### Selecting from crystals of two elements by maximum zone-centre phonon frequency without LO shift

We search among 16 crystals of two elements for one with a maximum zone-centre phonon frequency without LO shift of 504 cm⁻¹ within 20 cm⁻¹, computing one candidate after the other with PET-OMat-S in UPET. For each candidate, the mean atomic mass is already known:

```
candidate  structure  mean atomic mass (u)
Cu5Ir3          Cmm2                   112
Co4Ag             C2                    69
Ti3N          P6_322                    39
TaPt          P4/nmm                   188
HfO2        P4_2/nmc                    70
Si5Sn           C2/m                    43
Ni3Au           R-3m                    93
Al2Pt         I4/mmm                    83
Si7Ge           Amm2                    34
WMo6            C2/m                   109
CoNi3           R-3m                    59
TiBi       NiAs type                   128
SnSe2          I-42d                    92
Fe2N3          P-3m1                    31
NiSb       NiAs type                    90
SnSe       NiAs type                    99
```

To choose candidates, we use a trend from earlier results: among crystals of two elements, a higher mean atomic mass mostly comes with a lower maximum zone-centre phonon frequency without LO shift.

TiBi comes first. Its maximum zone-centre phonon frequency without LO shift is 207 cm⁻¹. The value lies below the target, so the next candidate has a lower mean atomic mass: Al2Pt at 83 u, giving 427 cm⁻¹. A straight line through the last two results places the target at a mean atomic mass of about 67 u. Among the remaining candidates, Co4Ag comes nearest, with 69 u, and gives 275 cm⁻¹. The result for Co4Ag moves away from the target, against the rule of thumb, so the mean atomic mass is not all that counts. The search continues. Since the value is too low, we choose Si7Ge, with a lower mean atomic mass of 34 u, and obtain 496 cm⁻¹. With this the target 504 cm⁻¹ is reached, and this crystal is our answer. The search uses four runs.